Among 12 crystals that contain zinc, one with a formation energy of −0.70 eV/atom (tolerance 0.07 eV/atom) is sought. Candidates are calculated one after the other with PBE in SIESTA.

Previous calculations have established the volume per atom of each candidate. These values are collected here.

| candidate | volume per atom (Å³) |
|---|---|
| MgZnSe2 (R-3m) | 20.5 |
| Zn2AsHO5 (P-1) | 11.8 |
| MgZn2SnO4 (P-42m) | 14.2 |
| NaYZn6P5 (I4mm) | 18.7 |
| ZnSi2SnO7 (C2) | 11.7 |
| Mg6ZnCd3O10 (Pm) | 10.9 |
| Zn3HgSe4 (P3m1) | 25.0 |
| ZnSiAs2 (R3m) | 23.2 |
| CaMgZn2O4 (P-42m) | 13.6 |
| ZnCdO2 (Cm) | 14.6 |
| MgZn3O4 (Amm2) | 12.9 |
| ZnHgSe2 (P3m1) | 27.9 |

Since earlier results for crystals that contain zinc show that a larger volume per atom mostly goes with a higher formation energy, the volume per atom serves as a guide in this search.

The first candidate is ZnSiAs2, and its formation energy comes out as −0.05 eV/atom. That is above the target, so we choose NaYZn6P5, whose volume per atom of 18.7 Å³ is smaller. It gives −0.31 eV/atom. From a linear estimate through the last two results, the target lies near a volume per atom of 11.9 Å³. The closest remaining candidate is Zn2AsHO5, at 11.8 Å³, which gives −1.35 eV/atom. Following a straight line through the last two results, the target should lie near a volume per atom of 16.1 Å³. The closest remaining candidate, ZnCdO2 at 14.6 Å³, gives −1.23 eV/atom. The search was stopped after four runs. Its rule, together with the values obtained, points to a volume per atom somewhere between 14.6 Å³ and 18.7 Å³, and no untried candidate lies there. The closest result was the one for NaYZn6P5, which gave −0.31 eV/atom.